Selecting one of the crystals that contain lead by its Young's modulus

Out of 10 crystals that contain lead, I want one whose Young's modulus comes to 52 GPa within 10 GPa. The calculations use r2SCAN+rVV10 in the unnamed code, and I do them for one candidate at a time.

Earlier calculations give the mean nearest-neighbour distance for each candidate, as follows.

| candidate | structure | mean nearest-neighbour distance (Å) |
|---|---|---|
| Ca4SnPbO8 | P2/m | 2.1817 |
| PbSe | C2/m | 2.8030 |
| SnPb3Se4 | C2/m | 2.7469 |
| WPbSe4 | I4_1/a | 2.4448 |
| TaNbAl2Pb4O12 | I4/mmm | 2.0803 |
| PbTe | rock salt | 3.2451 |
| TiSnPb2O6 | P4mm | 2.0490 |
| HfAl2PbO6 | P4/mmm | 1.9773 |
| BaPbO2 | R-3m | 2.2965 |
| PbAs2Te2Se2 | R-3m | 2.8541 |

Earlier results for crystals that contain lead show that those with a larger mean nearest-neighbour distance mostly have a lower Young's modulus. This relation guides the choice among the candidates.

1. I began with HfAl2PbO6. Its Young's modulus comes out as 342 GPa.
2. That is too high, so the next candidate should have a larger mean nearest-neighbour distance. I chose PbAs2Te2Se2, whose mean nearest-neighbour distance is 2.8541 Å. It gives 59 GPa.

The result meets the target value 52 GPa, so this is the crystal I was looking for.